Finding the volume per atom that gives B (diamond) a chosen pressure

Goal: a pressure of -15.6 GPa for B (diamond), within 1.0 GPa, by choosing the volume per atom. Method: revPBE, run in the unnamed code. Only the settings 8.102, 8.439, 8.778, 9.115 and 9.452 Å³ are open to us.

At 9.115 Å³, the first run yields -11.5 GPa. So far the value is too high. We know that a smaller volume means a higher pressure. The search therefore moves to 9.452 Å³. The result is -15.9 GPa. The target was -15.6 GPa. This result lies within the tolerance, so we stop after two runs. To hit exactly -15.6 GPa, interpolation suggests a setting of about 9.429 Å³.